Using SevenNet 0.13.0 with SevenNet-0, Young's modulus is calculated candidate by candidate to find which of 11 crystals that contain manganese reaches 161 GPa within 3 GPa.

As a starting point, the table below gives the volume per atom of each candidate from earlier calculations.

```
candidate	structure	volume per atom (Å³)
Mn4Co8Pb3Sb	Pm-3m	14.00
Ti4V4Mn4FeCo3	I4mm	12.41
Nb2Mn	P-3m1	16.19
TaNbMn4	F-43m	13.29
MnNiO3	R-3	9.93
MnFeCo6	P4/mmm	10.93
Mn2Al2SiGe	P4mm	14.42
Mn2ZnNi	P4/mmm	13.00
MnCoNi5Pt	Pmmm	11.66
LuMnCoSi2	I-4m2	14.76
YMn2O4	C2/c	13.45
```

Earlier results for crystals that contain manganese indicate that those with a larger volume per atom mostly have a lower Young's modulus, which is used to guide the search.

The calculation for Ti4V4Mn4FeCo3 comes first and returns 117 GPa. Since the value is too low, MnNiO3 is tried next, having a smaller volume per atom of 9.93 Å³. It yields 162 GPa. This crystal is the one sought, and the search ends after two runs.